We search 9 films with (11-20) faces for a surface energy of 0.706 J/m², with a tolerance of 0.100 J/m². Candidates are calculated one by one using PET-OMAD-S in UPET 0.3.1. The table below lists the mean nearest-neighbour distance of each candidate from earlier calculations.

```
candidate          crystal structure    film  mean nearest-neighbour distance (Å)
WMoC(11-20)                     P3m1   7.6 Å                               2.0629
CdSnSb2(11-20)                   R3m   4.7 Å                               2.7534
TaP(11-20)                   WC type   6.6 Å                               2.4693
GaAs(11-20)                 wurtzite   8.0 Å                               2.4275
AlIn2SbAs2(11-20)               P3m1   6.5 Å                               2.5849
V3Al2WC2(11-20)                 P3m1   7.3 Å                               2.1442
Al4Sb3As(11-20)                  R3m  10.7 Å                               2.5700
Al2CS(11-20)                    R-3m   6.4 Å                               2.0820
RuMoN2(11-20)               P6_3/mmc   4.3 Å                               2.0200
```

For films with (11-20) faces, earlier results link a larger mean nearest-neighbour distance to a lower surface energy in most cases. The choice of candidates follows this rule. Starting with TaP(11-20), we get 2.568 J/m². We need a lower value and therefore a larger mean nearest-neighbour distance. The next candidate, CdSnSb2(11-20) (2.7534 Å), yields 0.353 J/m². Since the value is below the target, the next choice is AlIn2SbAs2(11-20), whose mean nearest-neighbour distance is smaller at 2.5849 Å. The result is 0.501 J/m². The value is too low. Al4Sb3As(11-20), with a smaller mean nearest-neighbour distance of 2.5700 Å, comes next and gives 0.597 J/m². The earlier results narrow the wanted mean nearest-neighbour distance to the range from 2.4693 Å to 2.5700 Å. None of the candidates not yet computed lies inside it, so the search stops here. The result closest to 0.706 J/m² was that of Al4Sb3As(11-20), 0.597 J/m².